Finding the share of As replaced by Sb that gives ZnGaAsS (R3m) a chosen density

We asked at which share of As replaced by Sb the density of ZnGaAsS (R3m) reaches 4.800 g/cm³, to within 0.009 g/cm³, and answered this with r2SCAN calculations in the unnamed code. Runs could be performed only at 0, 33.3, 66.7 and 100 %.

At 0 %, the first calculation yields 4.726 g/cm³. Because the first run was made at an extreme setting and its value came out too low, the search can move in one direction only. With 33.3 %, the result is 4.803 g/cm³. The result falls within the tolerance, which completes the search after two runs. Interpolation between the runs suggests that the value equals 4.800 g/cm³ at about 32.0 %.